The goal is a formation energy of -2.236 eV/atom for Sr2I2O (Ibam), within 0.001 eV/atom. We look for the share of Sr replaced by Ba that gives it. The runs use PBE in VASP 6.6.1. The catch is that runs exist for 0, 25, 50, 75 and 100 % and for nothing in between.

Start with 50 %. The value comes out at -2.242 eV/atom. This falls short. One run cannot show the direction, so we check 75 %. It gives -2.254 eV/atom.

Wrong direction. The next run is at 0 %, on the other side. The result is -2.236 eV/atom. That is close enough to the target. The search took three runs.